Using PET-MAD-S 1.6+D3(BJ) in UPET 0.3.1, we seek the pressure for which the density of BaZr3O6 (R32) comes to 6.539 g/cm³, allowing a tolerance of 0.030 g/cm³. Only the settings 0, 5, 10 and 15 GPa were available for the calculations, and any answer must be drawn from them.

At 0 GPa, the initial run gives 6.192 g/cm³. The value so far was too low. Because pressure raises the density, the next run used 10 GPa, which gave 6.547 g/cm³. The result falls within the tolerance, which ends the search after two runs.